To find which of 14 crystals that contain indium reaches a minimum direct gap of 0.508 eV (within 0.080 eV), I ran SCAN in VASP on one candidate after another. Before these calculations, the geometries had already been relaxed with r2SCAN. I started from the mean atomic mass, which is known for all candidates:

| candidate | structure | mean atomic mass (u) |
|---|---|---|
| LaYIn2O6 | P4/mmm | 55.35 |
| GaInTeSe | Ima2 | 97.78 |
| InS | I4/mcm | 73.44 |
| Y3InN4 | R-3m | 54.70 |
| AlIn5As6 | P3m1 | 87.55 |
| Mg2In2O5 | P6_3/mmc | 39.80 |
| AlIn3P4 | Cm | 61.92 |
| AlInO3 | R-3c | 37.96 |
| In3Fe | P4_2/mnm | 100.08 |
| ScInO3 | R-3c | 41.55 |
| AlIn2AsN4 | Pm | 48.45 |
| AlIn4As2P3 | R3m | 72.90 |
| ScInN2 | P4/mmm | 46.95 |
| ScIn5N6 | P-4m2 | 58.59 |

For crystals that contain indium, earlier results show that those with a higher mean atomic mass mostly have a smaller minimum direct gap, so I used that to guide the choice. The first run, on Mg2In2O5, gives 2.159 eV. With the value too high, the next candidate is InS, with a higher mean atomic mass (73.44 u). It yields 0.461 eV. This is the one, and the search ends here.